Using UPET 0.3.1 with PET-OMat-S, runs at several settings were made to find the share of Co replaced by Ru at which the density of Co (fcc) is 9.64 g/cm³, within 0.20 g/cm³. Only the settings 0, 25, 50, 75 and 100 % were available for the runs.

At 25 %, the first calculation gives 10.01 g/cm³. Since the value is too high and a single run cannot tell which direction to move in, a second run at 50 % was needed, and it gives 10.92 g/cm³. Since the last change moved the value away from the target, I went to the other side instead, to 0 %, where the result is 9.00 g/cm³. Neither 0 % nor 25 % meets the tolerance, although the target of 9.64 g/cm³ lies between their results and the two settings are neighbours. The closest result is 10.01 g/cm³, from 25 %. Drawing a straight line between both results gives about 16 % for the target.